## Searching crystals that contain oxygen for a wanted effective electron mass

Which of 8 crystals that contain oxygen has an effective electron mass of 0.15 mₑ, within 0.01 mₑ? To find out, we calculate the effective electron mass with PBE+D3(BJ) in VASP 6.6.1, one candidate at a time. Before these calculations, the structures had been relaxed with another method, r2SCAN.

The following table gives, for each candidate, the band gap found in earlier calculations.

| candidate | band gap (eV) |
|---|---|
| MgSiO3 (P2_1/c) | 4.89 |
| ZnCdSiO4 (Imma) | 1.66 |
| MgZn2CdSi2O8 (C2/m) | 2.31 |
| SiO2 (P6_3/mmc) | 5.46 |
| MgZnSiO4 (Imma) | 3.22 |
| LaLuAl2O6 (P-3m1) | 3.34 |
| MgGa2O4 (Imma) | 2.77 |
| In4Te5O (Cm) | 0.66 |

Among crystals that contain oxygen, earlier results show that the effective electron mass is mostly larger when the band gap is larger. This guided which candidate we tried. First we calculate MgZnSiO4, which gives 0.34 mₑ. That is too high. The next candidate should have a smaller band gap, so we choose In4Te5O, with 0.66 eV, and obtain 0.15 mₑ. That matches the target of 0.15 mₑ, and so this crystal is the one sought. The search took two runs in total.